Controlling the band gap of Si2N2O (Cmc2_1) by pressure

At what pressure does the band gap of Si2N2O (Cmc2_1) reach 5.61 eV within 0.03 eV? Runs with PBEsol+D3 in GPAW settle this. The crystal structures had been relaxed beforehand with PBEsol. Calculations are available only at 0, 4, 8 and 16 GPa, so the answer must be chosen from these settings.

The search begins at 4 GPa with a value of 5.26 eV.

The result lies below the target, but one run cannot tell which way the setting should move. A run at 8 GPa gives 5.43 eV.

A straight line through the two latest results gives about 12.2 GPa for the target. The nearest available setting, 16 GPa, yields 5.62 eV.

The target of 5.61 eV is thereby reached within the tolerance, after three runs in total.